Adjusting share of Ti replaced by Sn to reach a target lattice parameter c for BaTiO3 (R3m)

Which share of Ti replaced by Sn gives BaTiO3 (R3m) a lattice parameter c of 7.16 Å, within 0.01 Å? Each run is a PBE calculation in CP2K. Runs are limited to 0, 25, 50, 75 and 100 %.

The first run, at 50 %, gives 7.20 Å. Too high. One run does not show which way to go, so a second run is made at 0 %: 7.13 Å. From a linear estimate, the target lies at about 21 %. Running the nearest setting, 25 %: 7.16 Å. This is within the tolerance, so the search ends.